Finding the pressure that gives Al2GaBN4 (Pmm2) the wanted density

The question is at which pressure the density of Al2GaBN4 (Pmm2) reaches 2.948 g/cm³, within 0.030 g/cm³. We answer it with rev-vdW-DF2 calculations in VASP 6.6.1. Runs exist for 0, 2, 4 and 8 GPa. Those are the only settings we can pick from.

The first run, at 4 GPa, gives 3.262 g/cm³.

The current value is too high. It is known that pressure raises the density. Following that, the next setting is 0 GPa, with a result of 2.927 g/cm³.

That is within the tolerance, so the search ends here, after two runs.

Interpolating between the runs, we'd hit exactly 2.948 g/cm³ at about 0.25 GPa.